## Crystals that contain phosphorus: screening for a target density

We calculate the density of 13 crystals that contain phosphorus one by one with PET-OMAD-S in UPET until one reaches 10.19 g/cm³ within 0.10 g/cm³. Each candidate comes with a known mean atomic mass, listed below.

```
candidate	structure	mean atomic mass (u)
BaCaPd4P4	I4/mmm	72.7
Al3Ga4P7	R3m	41.2
TaNb3Bi2P2	Pmm2	117.4
Na2AuP	Cmcm	68.5
Zn3P2	P4_2/nmc	51.6
Al4SbP2N	P-4m2	38.2
YZnPO	R-3m	50.3
Al3SbAsP	P3m1	51.4
NaLiAsPN4	I-4	24.0
In7As2P5	R3m	79.2
Al8AsP7	R3m	31.7
Al3AsPN	P3m1	33.5
Bi2Sb2P3Cl3	Cm	86.1
```

The search relies on earlier results for crystals that contain phosphorus, in which a higher mean atomic mass mostly comes with a higher density.

Our first calculation, for Zn3P2, yields a density of 4.79 g/cm³. The result is too low, so we move to a crystal with a higher mean atomic mass: TaNb3Bi2P2, with 117.4 u. It gives 10.25 g/cm³. This crystal is the one the search looks for, so it ends here.